The task is to find the pressure at which Al6CuRu2 (C2/m) has a lattice parameter c of 9.2462 Å, within 0.0100 Å. The runs use PBEsol in SIESTA 5.4.2. At settings other than 0, 2.5, 5 and 10 GPa, no runs are possible.

The first run, at 2.5 GPa, gives 9.4058 Å. Here the value is too high. It is known that pressure usually shortens the lattice parameters, so 5 GPa is chosen next. The run gives 9.3493 Å.

A straight line through the last two runs reaches the target at about 9.6 GPa. The nearest available setting is 10 GPa, which gives 9.2469 Å. Since this lies within the tolerance of the target value, no further runs are needed.